Target minimum direct gap for Nb2MoO8 (Cmm2): a search over the biaxial strain in the (001) plane

This section describes how I searched for the biaxial strain in the (001) plane at which the minimum direct gap of Nb2MoO8 (Cmm2) equals 2.942 eV within 0.020 eV, with calculations at the HSE06 level in VASP. Only 0, +1, +2 and +3 % can be used as settings.

Starting at 0 %, I obtain 3.063 eV.

First run: an extreme setting, and the value is too high. There is nothing further out in that direction, so the search moves the other way. +2 % gives 2.894 eV.

A linear estimate from the last two points gives about +1.4 %, so I chose the nearest available setting, +1 %. This yields 2.976 eV.

Since the target of 2.942 eV lies between the results of the adjacent settings +1 % and +2 %, and neither is within the tolerance, the search stops here without a match. I take +1 % as the closest setting (2.976 eV). A linear estimate puts the target at about +1.4 %.